### Films that contain mercury: search for a given ionisation energy

To find which of 10 films that contain mercury reaches an ionisation energy of 5.652 eV within 0.080 eV, we ran HSE06@PBE calculations in GPAW 26.7.0, one candidate at a time. The structures used here had been relaxed beforehand with PBEsol. Values of band gap for all candidates were available from earlier calculations:

| candidate | crystal structure | film | band gap (eV) |
|---|---|---|---|
| Zn5Cd3Hg2O10(11-20) | – | 8 Å, Hg at the surface | 2.298 |
| MgCd2HgSe4(010) | Cm | 4.3 Å | 2.703 |
| Hg5Te3Se2(110) | – | 12 Å, Se at the surface | 0.717 |
| MgZnHgTe3(100) | Imm2 | 8.9 Å | 2.077 |
| Mg3HgTe3S(11-20) | P3m1 | 4.5 Å | 3.151 |
| Hg5Te3S2(110) | – | 12 Å, S at the surface | 0.482 |
| MgZn2HgS4(11-20) | P3m1 | 3.9 Å | 3.485 |
| K4HgP2(11-20) | R-3m | 11.2 Å | 1.223 |
| Zn2HgSeS2(100) | Imm2 | 3.9 Å | 3.035 |
| CaHgF4(010) | Cmmm | 11.1 Å | 3.823 |

Earlier results had shown that, for films that contain mercury, the band gap and ionisation energy mostly rise together, a larger band gap going with a higher ionisation energy. This informed the choice.

The first candidate was Hg5Te3Se2(110), and its ionisation energy came out as 5.432 eV. The result fell short of the target, so we went to K4HgP2(11-20), whose band gap of 1.223 eV is larger. It gave 3.067 eV. The result of K4HgP2(11-20) moved away from the target despite its band gap, so the rule of thumb did not hold here. We continued. Since the result was too low, we chose Mg3HgTe3S(11-20), with a larger band gap (3.151 eV). Its result was 6.121 eV. Following a straight line through the last two points, we aimed for a band gap of about 2.855 eV. The nearest remaining crystal, MgCd2HgSe4(010) at 2.703 eV, gave 6.331 eV. MgCd2HgSe4(010) did not follow the rule of thumb: its result lay further from the target. The band gap was not all that mattered, so we kept going. Since the result was too high, we chose MgZnHgTe3(100), with a smaller band gap (2.077 eV). Its result was 5.664 eV. This was the crystal we were looking for, so the search ended after five runs.